Finding the biaxial strain in the (001) plane at which ZrHfSiGe (Pm) reaches a set mean nearest-neighbour distance

Target: a mean nearest-neighbour distance of 2.646 Å for ZrHfSiGe (Pm), with a tolerance of 0.003 Å. The setting to vary is the biaxial strain in the (001) plane, and the calculations use r2SCAN in VASP. The settings available for the runs are -2, -1, 0, +1 and +2 %, and no others.

First setting: 0 %. Result: 2.614 Å.
Because stretching a crystal usually moves its atoms apart and the current value is too low, the next setting to try is +1 %. This yields 2.631 Å.
A straight line through the last two runs reaches the target at about +1.9 %. The nearest available setting is +2 %, which gives 2.647 Å.
This is within the tolerance, so the search ends here.